### Setting the lattice parameter a of ZrAlN2 (P-3m1) through the choice of share of Zr replaced by Hf

Which share of Zr replaced by Hf gives ZrAlN2 (P-3m1) a lattice parameter a of 2.9956 Å, within 0.0010 Å? Runs with PET-OMat-S in UPET settle it. No setting other than 0, 25, 50, 75 and 100 % can be run.

The first run, at 75 %, gives 3.0022 Å. Too high. With a single point the direction is unknown, so we try 100 %, which gives 2.9958 Å. That meets the target 2.9956 Å within the tolerance. Search complete after two runs.